For Li4Br3Cl (Pm-3m), I look for the shear strain between [001] and [110] at which the minimum direct gap comes to 4.98 eV, within 0.01 eV, using PBEsol in FLEUR MaX-R8.1. These values use structures that I first relax with PBE. Keep in mind that the setup allows 0, +1.12, +2.25 and +3.38 % and nothing else.

The first result, at 0 %, is 5.01 eV. The first run was made at an extreme of the available settings, and the value obtained was too high. Only the settings on one side therefore remain, and +1.12 % is taken next. It gives 4.98 eV. This meets the target 4.98 eV within the tolerance, so no further runs are needed.